**Search over the biaxial strain in the (010) plane for a desired density of Al2CoNi (P2/m)**

This search looks for the biaxial strain in the (010) plane that brings the density of Al2CoNi (P2/m) to 5.76 g/cm³, with a tolerance of 0.01 g/cm³, using MACE-MPA-0 calculations run in MACE 0.3.16. The available settings for this search are -1.5, -0.75, 0, +0.75 and +1.5 %, so the answer has to be taken from these alone.

We begin at 0 %, which yields 5.79 g/cm³. Because stretching a crystal usually lowers its density, a result that is too high tells us which side of the range to try next. We therefore choose +1.5 % and obtain 5.69 g/cm³. Drawing a straight line through the two most recent points gives roughly +0.45 % for the target. The closest setting we can use is +0.75 %, and it yields 5.74 g/cm³. The target of 5.76 g/cm³ lies between the results for 0 % and +0.75 %. These are neighbouring settings, and neither is within the tolerance, so the search stops without a match. Of the two, +0.75 % is closer, at 5.74 g/cm³. Drawing a straight line between the results, the target would be reached at about +0.45 %.